### Finding a chosen minimum direct gap among crystals of space group I-4

Which of these 11 crystals of space group I-4 has a minimum direct gap of 4.847 eV, within 0.200 eV? The minimum direct gap is calculated with PBE in GPAW 26.7.0, one candidate at a time.

For each candidate, the mean nearest-neighbour distance is known from earlier calculations:

```json
[
  {"candidate": "ScAsO4", "mean nearest-neighbour distance (Å)": 1.753},
  {"candidate": "Ga2HgSe4", "mean nearest-neighbour distance (Å)": 2.499},
  {"candidate": "ZnSO4", "mean nearest-neighbour distance (Å)": 1.575},
  {"candidate": "AlTlCdTe4", "mean nearest-neighbour distance (Å)": 2.726},
  {"candidate": "SrZrHfPbO6", "mean nearest-neighbour distance (Å)": 2.209},
  {"candidate": "AlGaAg2Te4", "mean nearest-neighbour distance (Å)": 2.698},
  {"candidate": "CrAgMoBiO8", "mean nearest-neighbour distance (Å)": 1.854},
  {"candidate": "AlGa4As5", "mean nearest-neighbour distance (Å)": 2.490},
  {"candidate": "Li2ZnSnS4", "mean nearest-neighbour distance (Å)": 2.393},
  {"candidate": "TiCu2PbSe4", "mean nearest-neighbour distance (Å)": 2.508},
  {"candidate": "MgCu2SnS4", "mean nearest-neighbour distance (Å)": 2.364}
]
```

Among crystals of space group I-4, a larger mean nearest-neighbour distance has mostly gone with a smaller minimum direct gap in earlier results. That is a useful guide for picking the next candidate.

First up is Ga2HgSe4, with a result of 0.938 eV.

That is below the target. Next comes ZnSO4, with a smaller mean nearest-neighbour distance of 1.575 Å, and it gives 4.971 eV.

So this is the crystal in question, and the search stops after two runs.